Question: at which biaxial strain in the (0001) plane does the net spin moment per atom of CaMn2Sb2 (P-3m1) reach 1.406 μB, within 0.005 μB? Calculations with LDA in CP2K 2026.2 are used to answer it. The geometries had been relaxed with PBEsol before the present calculations. The available settings are restricted to 0, +1, +2 and +3 %.

Run 1 is made at +2 %. Result: 1.466 μB.

Since the value is too high and its dependence on the setting is not yet known, a second run is made at 0 %. It gives 1.408 μB. With this result inside the tolerance of the target, the search is complete.